## A crystal with a given minimum direct gap among crystals that contain lead

Which of 12 crystals that contain lead has a minimum direct gap of 0.64 eV, within 0.09 eV? The minimum direct gap is calculated with WC in SIESTA 5.4.2, one candidate at a time. Each candidate's mean atomic mass is known beforehand and given below.

\begin{tabular}{lrr}
\hline
candidate & structure & mean atomic mass (u) \\
\hline
Pb3TeSeS & P3m1 & 143.4 \\
SnPbO3 & cubic perovskite & 74.8 \\
Pb3Te2S & P-3m1 & 151.5 \\
BaPbC2S2N2Cl2 & Pm & 53.2 \\
HgPbS2 & P3m1 & 118.0 \\
MgPbS2 & R3m & 73.9 \\
BaTi2PbO6 & Amm2 & 53.6 \\
TiPb2O4 & I4/mmm & 75.2 \\
Zr2TiPb3O9 & Pm & 66.4 \\
Ba3Ti2PbO9 & Cmmm & 57.3 \\
Zr2SnPb3O9 & Cmmm & 71.1 \\
Pb3TeSe2 & Immm & 151.2 \\
\hline
\end{tabular}

Guide: for crystals that contain lead, earlier results show a smaller minimum direct gap mostly where the mean atomic mass is higher.

For Zr2TiPb3O9, tried first, the minimum direct gap comes out at 2.66 eV. To come down, the search turns to a higher mean atomic mass: Pb3Te2S (mean atomic mass 151.5 u) yields 0.62 eV. This crystal is therefore the answer, found after two runs.